To find the biaxial strain in the (0001) plane that gives Ca2AuBrO2 (R-3m) a maximum zone-centre phonon frequency without LO shift of 612.5 cm⁻¹ within 0.5 cm⁻¹, I ran a series of PBEsol calculations with VASP 6.6.1. Only a fixed set of settings could be run, namely -4.5, -3, -1.5 and 0 %.

The starting point was 0 %, where the value came out as 601.9 cm⁻¹. Since the first result, taken at the outermost setting, was too low, only one direction was left to explore. The next run used -1.5 % and returned 603.5 cm⁻¹. The change was in the right direction but too small. A run at -4.5 % gave 612.8 cm⁻¹. This falls within the tolerance, and the search was complete. An interpolation between the runs places the exact value of 612.5 cm⁻¹ at about -4.40 %.

The complete sequence of runs is given below.

| strain (%) | max. phonon at Γ, no LO shift (cm⁻¹) |
|---|---|
| 0 | 601.9 |
| -1.5 | 603.5 |
| -4.5 | 612.8 |